Which of 10 lutetium-doped crystals has a change in volume per atom of 2.4 %, within 0.1 %? I calculate the change in volume per atom with r2SCAN in the unnamed code, one candidate at a time.

Earlier calculations provide the distance to the site's neighbours for each candidate, as follows.

```
candidate,crystal structure,defect,mean distance to neighbours (Å)
TiN,rock salt,"Lu-doped, cell of 32 atoms",2.208
IrO2,P4_2/mnm,"Lu-doped, cell of 24 atoms",2.118
CdS,wurtzite,"Lu-doped, cell of 36 atoms",2.555
LaAlO3,R-3c,"Lu-doped, cell of 40 atoms",2.642
NbN,WC type,"Lu-doped, cell of 36 atoms",2.302
InP,zinc blende,"Lu-doped, cell of 32 atoms",2.636
CaCdC2O6,R-3,"Lu-doped, cell of 40 atoms",2.233
Au5Sn,R32,"Lu-doped, cell of 24 atoms",3.001
TiO2,P4_2/mnm,"Lu-doped, cell of 24 atoms",2.158
Cu2ZnSnS4,I-4,"Lu-doped, cell of 32 atoms",2.531
```

I chose candidates with this in mind: among lutetium-doped crystals, earlier results show that the change in volume per atom is mostly smaller where the distance to the site's neighbours is larger.

Starting with Lu-doped Cu2ZnSnS4, I obtain a change in volume per atom of 0.6 %.

Since the value is below the target, I choose Lu-doped TiN, whose distance to the site's neighbours is smaller at 2.208 Å. Its result is 2.3 %.

This is the crystal I was looking for.